We searched for the biaxial strain in the (001) plane at which Ta3N5 (Cmcm) had a band gap of 0.923 eV, allowing a deviation of 0.010 eV. All runs used PBEsol in VASP 6.6.1. We could only run calculations at -3, -2, -1 and 0 %, so we limited the search to these settings.

The first run, at 0 %, gave 1.119 eV.

We had started at one end of the range, and the result there was already too high. Because no setting lay further out on that side, the search could only continue in the other direction. The next run used -2 % and returned 0.992 eV.

The last two runs defined a straight line, which met the target at about -3.1 %. We chose -3 % as the nearest setting, and it gave 0.924 eV.

The value lay within the tolerance, and the search was complete after three runs.